Which of 10 crystals of space group P6/mmm has an elastic constant C11 of 280 GPa, within 8 GPa? Candidates are calculated one at a time with PET-OMat-S using UPET.

Previously calculated values of the mean nearest-neighbour distance are shown below. Each row is one candidate.

| candidate | mean nearest-neighbour distance (Å) |
|---|---|
| LaPd2Ge3 | 2.784 |
| LaTiAl4 | 2.765 |
| CaLi9Co2 | 2.652 |
| Nb | 2.697 |
| FeNiSn2 | 2.652 |
| PrMn3C2 | 2.219 |
| CaZn2Pd3 | 2.690 |
| LaOs3Si2 | 2.604 |
| PrRu3C2 | 2.296 |
| CoSn | 2.618 |

Among crystals of space group P6/mmm, a larger mean nearest-neighbour distance usually goes with a lower elastic constant C11. The search uses this to pick the next candidate. The search starts with CaZn2Pd3. The result is 139 GPa. The last result is too low. A smaller mean nearest-neighbour distance should help, so LaOs3Si2 (2.604 Å) is calculated. It gives 277 GPa. The search is complete after two runs. This crystal meets the target.